The aim is to find the pressure at which Cs2SnCl6 (Fm-3m) has a lattice parameter a of 10.32 Å, to within 0.02 Å. I use r2SCAN in VASP. Available settings: 0, 0.5, 1 and 2 GPa. Calculations at other settings are not possible.

I start at 0 GPa and obtain 10.46 Å.

My current result is too high, and pressure usually shortens the lattice parameters. I therefore chose 1 GPa and obtained 10.23 Å.

A linear estimate from the two latest runs gives about 0.61 GPa. The closest setting I can use is 0.5 GPa. It gives 10.33 Å.

That is within the tolerance, so the search ends here.